### AlB3N4 (Imm2): the pressure that gives a wanted volume per atom

At which pressure does the volume per atom of AlB3N4 (Imm2) reach 9.41 Å³, within 0.05 Å³? Calculations with r2SCAN+D3(BJ) in the unnamed code answer this. The calculations are limited to 0, 1, 2 and 4 GPa.

At 0 GPa, the starting value is 10.34 Å³. So far the result is too high, and pressure lowers the volume per atom. The search therefore moves to 1 GPa, with 10.03 Å³. The last step went the right way but not far enough, so the next run is at 4 GPa. It gives 9.44 Å³. The result is within tolerance, which ends the search after three runs.